At which biaxial strain in the (0001) plane does Ga8Te3Se5 (P3m1) reach a mean nearest-neighbour distance of 2.495 Å, within 0.002 Å? Runs with PET-MAD-S 1.6+D3(BJ) in UPET 0.3.1 answer this. Only 0, +1.5, +3 and +4.5 % are open for calculation.

At 0 % the result is 2.486 Å.

As stretching a crystal usually moves its atoms apart, a value that is too low calls for a step toward +3 %. That run gives 2.507 Å.

Drawing a line through the last two results gives about +1.3 %. At +1.5 % the result is 2.496 Å.

Close enough to the target of 2.495 Å. Search finished.